The question addressed here is at which biaxial strain in the (001) plane the mean nearest-neighbour distance of WMoN2 (Imm2) comes to 2.1929 Å, allowing a deviation of 0.0003 Å. Calculations with PET-OMat-S, run in UPET 0.3.1, are used to answer it. Runs can be carried out at 0, +1.2, +2.4 and +3.6 % and at no other settings.

The first run, at 0 %, gives 2.1827 Å.

The result up to here was too low. Given that stretching a crystal usually moves its atoms apart, the appropriate next setting was +2.4 %, and it gave 2.1921 Å.

That step moved toward the target without reaching it. Going further in the same direction, the run at +3.6 % gives 2.1929 Å.

As this lies within the tolerance of the target, the search ended at this point.